## Tuning the lattice parameter a of SrSnO3 (Imma) by pressure

At which pressure does the lattice parameter a of SrSnO3 (Imma) reach 5.657 Å, within 0.006 Å? We answered this with calculations using HSE06 in VASP. The available runs are restricted to 0, 2.5, 5, 7.5 and 10 GPa, and intermediate settings were not computed.

The search began at 0 GPa, where the value is 5.718 Å.
So far the result is too high. Because pressure usually shortens the lattice parameters, the search continued with 5 GPa and obtained 5.659 Å.
The target, 5.657 Å, is thus reached within the tolerance after two runs, and the search ends.